The aim here is to find the biaxial strain in the (001) plane for which ZrSi (Pnma) has a density of 5.980 g/cm³, within 0.030 g/cm³, using PBEsol calculations in VASP. Runs are limited to -3, -1.5, 0, +1.5 and +3 %, and no intermediate settings are available.

A first calculation is made at 0 % and gives 5.723 g/cm³. So far the value is too low. It is known that stretching a crystal usually lowers its density. The search therefore moves to -1.5 %, which gives 5.853 g/cm³.

A straight line through the last two runs reaches the target at about -3.0 %. The nearest available setting is -3 %, which gives 5.987 g/cm³. With this, the target of 5.980 g/cm³ is met within the tolerance, and the search stops here.

The runs described above are listed in the table below in the order in which they were carried out.

| strain (%) | density (g/cm³) |
|---|---|
| 0 | 5.723 |
| -1.5 | 5.853 |
| -3 | 5.987 |